To find which of 15 crystals that contain niobium came to a longitudinal speed of sound of 6.05 km/s, within 0.09 km/s, candidates were calculated singly in UPET with PET-MAD-S 1.6.

Below, the already known mean atomic mass is listed for every candidate.

| candidate | mean atomic mass (u) |
|---|---|
| Ta2NbCN2 (P-6m2) | 82.47 |
| Nb3WSi2 (C2) | 86.45 |
| Nb3CN2 (C2/m) | 53.12 |
| Ti3NbAl2N2 (P3m1) | 39.81 |
| TiNbAlC (P6_3mc) | 44.94 |
| NbW3 (Fm-3m) | 161.11 |
| TaNbC2 (Pm) | 74.47 |
| NbVMo2O8 (P2/m) | 38.65 |
| Nb2WCN2 (C2) | 68.28 |
| HfTa2Nb4N7 (Cm) | 72.15 |
| TaNb4N5 (Cm) | 62.26 |
| TaNb3Si3Ge (Pm) | 77.07 |
| Ti3Nb2V2N7 (R3m) | 37.81 |
| NbAlC (R3m) | 43.97 |
| NbAl6W (P4/mmm) | 54.83 |

For crystals that contain niobium, earlier results indicated that the longitudinal speed of sound was mostly lower where the mean atomic mass was higher. This rule guided the search.

1. The search began with NbW3, which gave 4.55 km/s.
2. Too low. The search moved to a lower mean atomic mass and chose Nb3WSi2, at 86.45 u, which gave 6.03 km/s.

With this result the crystal sought was found, and no further candidates were calculated.